## Tuning the in-plane stress of Zn5CdO6 (P3m1): a search over biaxial strain in the (0001) plane

To find the biaxial strain in the (0001) plane giving Zn5CdO6 (P3m1) an in-plane stress of 1.705 GPa (tolerance 0.200 GPa), a series of MACE-MPA-0 calculations was carried out in MACE. The settings open to calculation are limited to -1, -0.5, +0.5 and +1 %.

A first run at −0.5 % yields −0.911 GPa. At this stage the result is too low. It is known that more stretching needs more tensile stress, so the search moved to +0.5 %, which gave 0.880 GPa. On a linear estimate from the two latest runs, the target lies near +0.96 %. The nearest setting is +1 %, giving 1.733 GPa. That is close enough to the target of 1.705 GPa, and the search stops after three runs.

The table below gives every run, in chronological order.

```
strain (%)	in-plane stress (GPa)
-0.5	-0.911
0.5	0.880
1	1.733
```